For MgGeO3 (R32), the biaxial strain in the (11-20) plane is sought at which the minimum direct gap equals 3.22 eV, within 0.02 eV. Calculations with PBE+D3, carried out in CP2K, provide the answer. The crystal structures had previously been relaxed with r2SCAN, and these calculations were made on the relaxed structures. Calculations can be performed only at the following settings: -1.6, -0.8, 0, +0.8 and +1.6 %.

A first calculation at 0 % yields 3.09 eV. This is too low. Since a single run does not show in which direction to proceed, a second run is made at −1.6 %. It gives 3.23 eV. This result agrees with the target of 3.22 eV within the tolerance, and the search ends after two runs.